Which of 13 crystals of 5 elements has a band gap of 4.159 eV, within 0.090 eV? To answer this, the band gap of one candidate after another is calculated with PBEsol in Quantum ESPRESSO 7.5. Previous calculations supply the mean nearest-neighbour distance of all candidates, as shown in the table below.

```
candidate       structure  mean nearest-neighbour distance (Å)
CuAgHgGeSe4          Ama2                                 2.42
Mg3ZnSiSnO8           R3m                                 1.87
Ba3VGa3Si2O14        P321                                 1.85
KSrCO3F             P-6m2                                 1.82
TiZn3NiSiO8           R3m                                 1.83
NbVGa2Pb4O12       I4/mmm                                 2.07
Hf3WMo2C3N3          P31m                                 2.20
Sc2AlGa3P3N3           Cm                                 2.06
ZnBe3Cd2Te3Se3       P31m                                 2.36
Ti2NbVPdSi3          Pmmm                                 2.57
Al2In4AsPN4            Cm                                 2.09
AlIn4SbAs2P2           C2                                 2.51
ScHfV2Al4Sb4         C222                                 2.76
```

Earlier results for crystals of 5 elements show that those with a larger mean nearest-neighbour distance mostly have a smaller band gap. This trend guides the choice of the next candidate.

Starting with ZnBe3Cd2Te3Se3, we obtain 1.271 eV. As the result falls short of the target, we turn to a crystal with a smaller mean nearest-neighbour distance, namely KSrCO3F (1.82 Å), which yields 4.212 eV. Its result matches the target of 4.159 eV within the tolerance, so the search stops after two runs with this crystal.